We look for the pressure that brings the linear thermal expansion coefficient at 300 K of PtS (P4_2/mmc) to 3.6 ×10⁻⁶/K (tolerance 0.1 ×10⁻⁶/K), calculating with PBEsol in VASP 6.6.1. The available settings are 0, 2.5, 5 and 7.5 GPa, and no others.

The search begins at 7.5 GPa, with a result of 1.9 ×10⁻⁶/K. Too low on the first run, at the edge of the range. Only one direction is left to search. With 2.5 GPa, the result is 2.9 ×10⁻⁶/K. A straight line through the last two runs reaches the target at about -1.0 GPa. The nearest available setting is 0 GPa, which gives 3.5 ×10⁻⁶/K. That matches 3.6 ×10⁻⁶/K within the tolerance, so no more runs are needed.